Screening films that contain barium by work function

The aim is to find, among 14 films that contain barium, one with a work function of 4.19 eV, within 0.07 eV. Candidates are calculated one by one with PBEsol in Quantum ESPRESSO 7.5.

Known values of the mean nearest-neighbour distance, from earlier calculations:

```
candidate       crystal structure                     film  mean nearest-neighbour distance (Å)
BaSrSi4(100)                I-4m2                    6.7 Å                                2.617
BaCa(110)               CsCl type                   16.4 Å                                3.922
KBaSr2(010)                     –   13 Å, K at the surface                                4.077
BaTl2(11-20)             P6_3/mmc                    5.2 Å                                3.207
Ba2Ca3(110)                     –  10 Å, Ba at the surface                                3.798
BaNiAgP2(100)               I-4m2                    8.2 Å                                2.448
BaMnAu2(110)               P4/mmm                    9.7 Å                                2.862
BaAl2In2(010)                Imm2                    4.7 Å                                2.897
BaCr2As2(101)              I4/mmm                    7.6 Å                                2.573
Ba2N(11-20)                  R-3m                    7.8 Å                                2.494
Ba2LiOsO6(110)              Fm-3m                    8.6 Å                                2.054
Ba3Sr(110)                  Fm-3m                   10.3 Å                                4.122
BaLi4P2(110)             I4_1/amd                    4.9 Å                                2.452
BaPtSi(001)                 P2_13                    9.9 Å                                2.585
```

The choice is guided by earlier results for films that contain barium: where the mean nearest-neighbour distance is larger, the work function is mostly smaller. For BaCr2As2(101), the first candidate, the work function comes out as 4.09 eV. That is too low, so the next candidate has a smaller mean nearest-neighbour distance: Ba2N(11-20), at 2.494 Å. It gives 2.00 eV. Contrary to the guide, Ba2N(11-20) moves the result away from the target. Other factors besides the mean nearest-neighbour distance matter here. The search continues. Since the value is too low, BaNiAgP2(100) is tried next for its smaller mean nearest-neighbour distance of 2.448 Å. It gives 3.89 eV. Below the target. Ba2LiOsO6(110) has a smaller mean nearest-neighbour distance, 2.054 Å, and gives 4.20 eV. That matches 4.19 eV within the tolerance. The search stops after four runs.